**Volume per atom of AlInO3 (P6_3/mmc) as a function of pressure**

The aim was to find the pressure at which the volume per atom of AlInO3 (P6_3/mmc) reached 10.810 Å³, within 0.020 Å³. This was answered with PBEsol calculations in VASP. The set of settings was fixed in advance at 0, 1.5, 3 and 4.5 GPa, so runs could be made at these values only.

A first run at 0 GPa gave 10.930 Å³.

So far the value had been too high. It is known that pressure lowers the volume per atom. On that basis 1.5 GPa was chosen next, and it gave 10.848 Å³.

Still short of the target after a step in the right direction, the search continued to 3 GPa. It gave 10.770 Å³.

No setting met the tolerance. The target of 10.810 Å³ lay between the results for the neighbouring settings 1.5 GPa and 3 GPa, but neither was close enough. The closer of the two was 1.5 GPa, with 10.848 Å³. A straight line between the two results reached the target at about 2.2 GPa.

The table below records every run in the order in which it was carried out.

```
pressure (GPa),volume per atom (Å³)
0,10.930
1.5,10.848
3,10.770
```